Which of the crystals of space group P3m1 that contain germanium has the wanted elastic constant C44

The task: find, among 9 crystals of space group P3m1 that contain germanium, a crystal whose elastic constant C44 equals 39 GPa to within 1 GPa. MACE-MPA-0 calculations in MACE handle one candidate at a time.

Earlier calculations give the formation energy of each candidate, as the following table lists.

| candidate | formation energy (eV/atom) |
|---|---|
| Si6Ge5Sn | 0.05 |
| Co5Ni2Si2Ge2 | −0.30 |
| Ge3Pb2C | 0.55 |
| GePbC | 0.85 |
| TaCoNi3Ge | −0.24 |
| VGaGeC | 0.22 |
| NbGaGeC | 0.22 |
| TaGaGeC | 0.20 |
| NbSi3Ge2C2 | 0.06 |

Earlier results on crystals of space group P3m1 that contain germanium guide the search. In that group, crystals whose formation energy is higher mostly have a lower elastic constant C44.

First we compute NbSi3Ge2C2 and find an elastic constant C44 of 23 GPa. Too low, so we turn to a lower formation energy and pick Co5Ni2Si2Ge2 (−0.30 eV/atom). The result is 52 GPa. A straight line through the last two results places the target at a formation energy of about −0.14 eV/atom. Among the remaining candidates, TaCoNi3Ge comes nearest, with −0.24 eV/atom, and gives 43 GPa. The result exceeds the target. Next comes Si6Ge5Sn, whose formation energy is higher at 0.05 eV/atom, and it yields 34 GPa. The search uses four runs in total. Its results and its guiding rule narrow the formation energy down to the range between −0.24 eV/atom and 0.05 eV/atom. The list of untried candidates contains nothing in that range, so we end the search with TaCoNi3Ge as the closest case, at 43 GPa.